The task is to find, among 14 crystals that contain gallium, one with a density of states near the Fermi level of 0.409 states/eV per atom ± 0.010 states/eV per atom. The candidates are calculated one after another with WC in Quantum ESPRESSO. Earlier calculations have already determined the mean nearest-neighbour distance of each candidate. These values are listed here.

\begin{tabular}{lrr}
\hline
candidate & structure & mean nearest-neighbour distance (Å) \\
\hline
GaBiN2 & P4/mmm & 2.37 \\
GaAlSb2 & P4/mmm & 2.84 \\
GaP & rock salt & 2.55 \\
YGa2 & P6/mmm & 2.65 \\
ZnGa2 & fluorite & 2.59 \\
GaSb & rock salt & 2.85 \\
Ga3SbN4 & P-43m & 2.02 \\
ScGa3 & Cu3Au type & 2.87 \\
GaAlAs2 & P4/mmm & 2.64 \\
Ga2Pt & antifluorite & 2.57 \\
GaSbN2 & P-4m2 & 2.05 \\
Ga2SeO2 & I4/mmm & 2.20 \\
AlGaSbN & P3m1 & 2.11 \\
AlGaO3 & cubic perovskite & 1.97 \\
\hline
\end{tabular}

Among crystals that contain gallium, earlier results show a common trend: the larger the mean nearest-neighbour distance, the higher the density of states near the Fermi level, in most cases. This trend directs the search.

The calculation for ZnGa2, the first candidate, gives a density of states near the Fermi level of 0.333 states/eV per atom.

The result is below the target. The next candidate should have a larger mean nearest-neighbour distance, and GaAlSb2 (mean nearest-neighbour distance 2.84 Å) gives 0.549 states/eV per atom.

A straight line through the last two results puts the target at a mean nearest-neighbour distance of about 2.68 Å. Of the remaining candidates, YGa2 comes nearest (2.65 Å) and gives 0.415 states/eV per atom.

The search ends here after three runs: this crystal meets the target.